**Worked example: choosing from crystals that contain bismuth by elastic constant C12**

Which of 9 crystals that contain bismuth has an elastic constant C12 of 69 GPa, to within 3 GPa? The elastic constant C12 is calculated with PBE in CP2K, one candidate at a time.

From earlier calculations, the mean nearest-neighbour distance of each candidate is already known, as listed below.

```
candidate     structure  mean nearest-neighbour distance (Å)
YPdBi      half-Heusler                                 2.93
GaIn2BiO6            R3                                 2.12
PbBiSbO6           P312                                 2.14
Ca3BiN            Pm-3m                                 2.66
LuPtBi     half-Heusler                                 2.90
B3BiSbAs           P3m1                                 2.20
Sc2InBiN4        P4/mmm                                 2.37
Bi4As            I4/mmm                                 3.23
Bi5Sb3              R3m                                 3.04
```

For crystals that contain bismuth, earlier results indicate that the elastic constant C12 is mostly lower where the mean nearest-neighbour distance is larger. We let this steer the search. Starting with GaIn2BiO6, the calculation gives 126 GPa. To bring the value down, we move to LuPtBi, whose mean nearest-neighbour distance of 2.90 Å is larger. Its result is 68 GPa. With this result we have found the crystal sought, and the search ends.